# Adjusting strain along [11-20] under uniaxial stress to set the transverse strain of TiNb2CN2 (P3m1)

The aim was a transverse strain of 0.7 % for TiNb2CN2 (P3m1), with a tolerance of 0.1 %, reached by varying the strain along [11-20] under uniaxial stress. All runs were done in VASP at the PBEsol level. Runs were available for -2.4, -1.2, +1.2 and +2.4 %, and only for these.

The run at +2.4 % came first and yielded -0.7 %.

It is known that a crystal that is stretched in one direction usually shrinks across it. With the value too low, +1.2 % was chosen next and gave -0.4 %.

From the last two runs, a linear estimate placed the target near -3.2 %. Since -2.4 % was the closest available setting, it was used, giving 0.8 %.

With this the target of 0.7 % was met within the tolerance, and the search stopped.